Which of 10 crystals that contain oxygen has an effective electron mass of 0.202 mₑ? A deviation of up to 0.040 mₑ is accepted. The effective electron mass is computed with MGGAC in VASP, for one crystal after another. HSE06 was used for an earlier relaxation of the crystal structures. The table below gives the known band gap of each candidate. The values are taken from earlier calculations.

```
candidate	band gap (eV)
Cd4SiGeO8 (P2/m)	1.71
SrPbO2 (P-3m1)	1.00
YTaO4 (P2/c)	4.80
Ca2PbO4 (I4/mmm)	2.55
SrCaO2 (P-3m1)	3.73
MgVO2 (C2/m)	1.90
LaGa2Ag3O6 (C2/m)	1.47
SrGe2PbO6 (R-3m)	0.83
Na2BiSbO4 (C2)	1.95
LaAlO3 (R-3c)	4.68
```

Earlier results for crystals that contain oxygen show that those with a larger band gap mostly have a larger effective electron mass. This guides the choice of candidates. Candidate one is YTaO4. It yields 1.781 mₑ. Since the value is too high, the next crystal needs a smaller band gap. SrPbO2 has a band gap of 1.00 eV. Its calculated value is 0.464 mₑ. The value exceeds the target. A crystal with a smaller band gap is chosen next: SrGe2PbO6, at 0.83 eV. It gives 0.200 mₑ. Its result matches the target of 0.202 mₑ within the tolerance. This crystal is the one sought.